## BaZrAl2O6 (R32): adjusting the pressure to match a given volume per atom

We want the pressure that brings the volume per atom of BaZrAl2O6 (R32) to 10.685 Å³, with a tolerance of 0.030 Å³. To find it, we run calculations with rigid-ion Morse in LAMMPS at several settings. Only the settings 0, 4, 8 and 12 GPa are open to us, so we work with these.

At 12 GPa, the first calculation gives 10.301 Å³.

So far the result is too low. Here it helps that pressure lowers the volume per atom. Following that, we move to 4 GPa, which gives 10.692 Å³.

This is within the tolerance, so the search ends here.

If we interpolate between the runs, the value 10.685 Å³ itself lies at about 4.14 GPa.